**Search among crystals of four elements for a target effective electron mass**

This report covers a search among 10 crystals of four elements for an effective electron mass of 0.43 mₑ within 0.02 mₑ. Each candidate is calculated separately with LDA+U in VASP. Relaxation of the structures had been done separately with r2SCAN. For each candidate, the band gap from earlier calculations is as follows.

| candidate | band gap (eV) |
|---|---|
| Ba2CaTi3O9 (P-3m1) | 2.222 |
| Zn2CdWO6 (Imm2) | 1.358 |
| Mg2GeSnO6 (C2/m) | 2.411 |
| Ba2SrTi3O9 (P-3m1) | 2.215 |
| Mg3ZnTe2Se2 (C2) | 1.896 |
| Ba2Ti3PbO9 (P-3m1) | 2.246 |
| SrCaZr2O6 (Imm2) | 3.628 |
| ZnAg2SiS4 (Pmn2_1) | 1.234 |
| MgZn2CdO4 (R3m) | 0.672 |
| MgZnTeSe (Cc) | 1.719 |

For crystals of four elements, earlier results link a larger band gap to a mostly larger effective electron mass. The next candidate is chosen on that basis.

Run 1: MgZn2CdO4, 0.18 mₑ.

Since the result is below target, Zn2CdWO6 is chosen for its larger band gap of 1.358 eV. It gives 0.43 mₑ.

The value agrees with 0.43 mₑ within tolerance, which identifies this crystal as the one being searched for.